The question here is at which biaxial strain in the (001) plane the mean nearest-neighbour distance of SiGe3 (P-4m2) reaches 2.434 Å, within 0.003 Å. We answer it with PBEsol calculations in Quantum ESPRESSO. We were able to run the calculations at -3, -1.5, 0, +1.5 and +3 %, and at no other settings.

At 0 %, the starting point, the result is 2.417 Å.

With the value too low, the choice of the next setting follows from the fact that stretching a crystal usually moves its atoms apart. Accordingly, +1.5 % is tried next, and it yields 2.432 Å.

Since this matches the target of 2.434 Å within the tolerance, no further runs are needed.